**Searching crystals that contain gallium for a given bulk modulus**

Which of the 12 crystals that contain gallium has a bulk modulus of 66.5 GPa, give or take 5.0 GPa? I checked one candidate at a time with MACE-MPA-0 calculations in MACE 0.3.16.

Earlier calculations already give the formation energy of every candidate, listed below.

| candidate | structure | formation energy (eV/atom) |
|---|---|---|
| GaAgO2 | I-42d | −1.3086 |
| La2YGaO6 | R-3 | −3.1753 |
| ScTaGa2Pd2 | Pmc2_1 | −0.5899 |
| MgAl2Ga | I-4m2 | −0.0184 |
| Sc5Ga3O12 | R3 | −3.0136 |
| GaIn5As2N4 | Cm | 0.0000 |
| GaIn2BiSb2 | Imm2 | −0.0722 |
| GaInSb2 | P3m1 | −0.1298 |
| Ga3InSb4 | P-43m | −0.1431 |
| GaIn3BiAs3 | Amm2 | −0.1194 |
| AlGa4BSb6 | Cm | −0.0153 |
| ScAlGaBN4 | Aem2 | −0.9851 |

The guide here was a trend from earlier results for crystals that contain gallium, in which a higher formation energy mostly comes with a lower bulk modulus.

Starting with GaIn3BiAs3, I got a bulk modulus of 41.8 GPa. Since the result was too low, I moved to a crystal with a lower formation energy, ScAlGaBN4 (−0.9851 eV/atom), and got 184.4 GPa. Drawing a straight line through the last two points suggests a formation energy of roughly −0.2693 eV/atom. The closest remaining candidate is Ga3InSb4, at −0.1431 eV/atom, which gave 47.2 GPa. To bring the value up, I chose ScTaGa2Pd2, with a lower formation energy of −0.5899 eV/atom, and it gave 136.1 GPa. Unfortunately, the search ended without finding it. What the results and the search rule point to is a formation energy between −0.5899 eV/atom and −0.1431 eV/atom, and there is no untested candidate left in that range. The closest value was that of Ga3InSb4, at 47.2 GPa.